**Adjusting the biaxial strain in its plane to set the band gap of Sb2Te2O (single layer)**

Calculations at the HSE06@PBE level in GPAW 26.7.0 were used to locate the biaxial strain in its plane at which Sb2Te2O (single layer) attains a band gap of 1.57 eV, to within 0.01 eV. Structural relaxation preceded these calculations and was done with PBE. Runs can be carried out only at -1.5, -0.75, 0, +0.75 and +1.5 %, with no intermediate settings.

A first calculation at 0 % gives a value of 1.50 eV.

As the value falls short of the target and one run alone gives no indication of direction, we tried +0.75 % next and obtained 1.57 eV. This value is within the tolerance, so the search ends after two runs.